We search 16 films with (11-20) faces that contain arsenic for an electron affinity of 4.574 eV, within 0.040 eV, calculating one candidate at a time with PBEsol in VASP 6.6.1.

The table below lists the band gap of each candidate from earlier calculations.

| candidate | crystal structure | film | band gap (eV) |
|---|---|---|---|
| Al3Ga2As3P2(11-20) | R3m | 5.9 Å | 0.3 |
| Ga3In2SbAs4(11-20) | R3m | 4.2 Å | 1.4 |
| Al2GaAs2P(11-20) | P3m1 | 4.0 Å | 1.8 |
| AlAs(11-20) | wurtzite | 16.0 Å | 1.4 |
| Ga2AsN(11-20) | – | 7 Å, As at the surface | 0.6 |
| BeGeAs2(11-20) | P3m1 | 7.6 Å | 0.7 |
| Al2In3As3P2(11-20) | R3m | 6.2 Å | 0.5 |
| GaInAsN(11-20) | P3m1 | 3.8 Å | 1.8 |
| Ga2SbAs(11-20) | R3m | 8.3 Å | 0.7 |
| Ga2In2SbAsP2(11-20) | – | 8 Å, Sb at the surface | 1.3 |
| AlGa2As3(11-20) | P3m1 | 10.1 Å | 0.7 |
| GaIn4SbAs4(11-20) | R3m | 8.6 Å | 0.8 |
| In2AsN(11-20) | R3m | 5.8 Å | 0.2 |
| GaIn2SbAs2(11-20) | P3m1 | 4.3 Å | 1.3 |
| In2BAs3(11-20) | P3m1 | 4.0 Å | 1.4 |
| GaIn4Sb3As2(11-20) | R3m | 8.9 Å | 0.8 |

Since earlier results for films with (11-20) faces that contain arsenic mostly pair a larger band gap with a smaller electron affinity, the candidates are chosen accordingly. The search begins with Al2GaAs2P(11-20). Its electron affinity is 3.789 eV. Below the target, the search moves to a smaller band gap and takes GaIn4Sb3As2(11-20) (0.8 eV). This gives 3.911 eV. The result falls short of the target. The next candidate therefore has a smaller band gap: In2AsN(11-20) (0.2 eV), which gives 4.593 eV. This crystal satisfies the tolerance and is the one looked for, and the search concludes after three runs.